# A target density among crystals that contain nitrogen

We now seek, among 14 crystals that contain nitrogen, a crystal with a density of 4.258 g/cm³, allowing 0.300 g/cm³. The density is obtained with LDA in VASP 6.6.1 for one candidate after another. Before any calculation, we have the mean atomic mass of each candidate, as listed below.

```
candidate	structure	mean atomic mass (u)
ScGa2N3	P3m1	37.7
YN	rock salt	51.5
YAl5N6	R3	25.7
HfNF	half-Heusler	70.5
Ti2NbCN2	I4/mmm	38.1
KNO3	R32	20.2
Sc3Al3In5BN12	P31m	40.4
VMoN2	P3m1	43.7
YAlN2	P3m1	36.0
Ga3InN4	P-43m	47.5
TaCr5N6	C2/m	43.7
HfTi2N2O	I4mm	53.0
Ta3N5	Imm2	76.6
NbN	I4_1md	53.5
```

Earlier results for crystals that contain nitrogen show that those with a higher mean atomic mass mostly have a higher density. This guides the choice of the next candidate.

We begin with YN and obtain 6.096 g/cm³. Too high. Following the rule of thumb, we choose VMoN2, whose mean atomic mass of 43.7 u is lower, and find 8.078 g/cm³. Against expectation, VMoN2 ends up further from the target. The mean atomic mass is a guide, not a law, and the search continues. Since the value is too high, the next candidate is KNO3, with a lower mean atomic mass of 20.2 u. Its result is 2.146 g/cm³. A linear estimate from the last two results places the target near a mean atomic mass of 28.6 u. The closest candidate left is YAl5N6, with 25.7 u. It yields 3.795 g/cm³. The result lies below the target. We therefore turn to a crystal with a higher mean atomic mass, namely ScGa2N3 (37.7 u), and obtain 5.223 g/cm³. By a linear estimate the target should lie at a mean atomic mass of about 29.6 u. No remaining candidate is closer than YAlN2, at 36.0 u, and its result is 4.332 g/cm³. The result meets the target of 4.258 g/cm³ within the tolerance, and this crystal is the one sought.